At what biaxial strain in the (0001) plane does the volume per atom of GaTlTeSe (P-6m2) reach 30.71 Å³, to within 0.10 Å³? We answer this with calculations using PBE+D3(BJ) in GPAW. The runs are restricted to -3, -1.5, 0, +1.5 and +3 %, and no other settings can be used.

Starting at 0 %, we obtain 30.19 Å³. Our value is too low. It is known that stretching a crystal usually gives it more volume, so the search continues with +3 %. This gives 31.28 Å³. A linear estimate from the last two runs puts the target at about +1.4 %. The nearest setting we can use is +1.5 %, giving 30.74 Å³. The target of 30.71 Å³ is met within the tolerance, and the search ends here.